# Screening of crystals of three elements for a chosen density of states near the Fermi level

We seek, among 9 crystals of three elements, a crystal whose density of states near the Fermi level equals 0.390 states/eV per atom to within 0.010 states/eV per atom. Each candidate is computed in turn with PW91 in ABINIT 10.8.3. From earlier calculations, the mean nearest-neighbour distance of every candidate is already known and is given in the following table.

```
candidate	structure	mean nearest-neighbour distance (Å)
MgCuSn	half-Heusler	2.702
MgCuSb	half-Heusler	2.704
WSiC2	R3m	1.938
LuAuSn	half-Heusler	2.882
MoSiC2	R3m	1.935
MgCuBi	half-Heusler	2.785
TiWSi2	P-6m2	2.593
TiMoSi2	P-6m2	2.584
AlAgTe2	P-3m1	2.898
```

Within crystals of three elements, previous results link a larger mean nearest-neighbour distance mostly to a lower density of states near the Fermi level. The next candidate is chosen with this in mind. For LuAuSn, the first candidate, the calculated density of states near the Fermi level is 0.079 states/eV per atom. Next is WSiC2, whose mean nearest-neighbour distance of 1.938 Å is smaller. Its result is 0.393 states/eV per atom. This identifies the crystal sought, which concludes the search.